Worked example: tuning the volume per atom of KCl (rock salt) through the isotropic strain

For KCl (rock salt), we look for the isotropic strain at which the volume per atom comes to 28.4 Å³, allowing a deviation of 0.2 Å³. Each run uses PBEsol in the unnamed plane-wave code. Calculations are available only at the following settings: -5.54, -4.84, -2.25 and 0 %.

We begin at 0 % and obtain 30.4 Å³.
Recall that a stretched lattice has more volume per atom. The value so far being too high, the next run takes -2.25 %, and the result is 28.4 Å³.
That value lies close enough to the target of 28.4 Å³, and the search stops after two runs.